## Finding the pressure that gives Sr2TiNbO6 (P4/mmm) the wanted lattice parameter c

At what pressure does the lattice parameter c of Sr2TiNbO6 (P4/mmm) come to 7.81 Å, within 0.01 Å? This is settled by calculations with the unnamed code using PBEsol. Because runs can be performed only at 0, 4, 8 and 16 GPa, the discussion that follows is confined to these settings.

The first run, at 0 GPa, gives 7.92 Å.

The result so far was too high, and since pressure usually shortens the lattice parameters, the next run used 8 GPa, which gave 7.81 Å. Since this meets the target of 7.81 Å within the tolerance, the search ended here, having required two runs in all.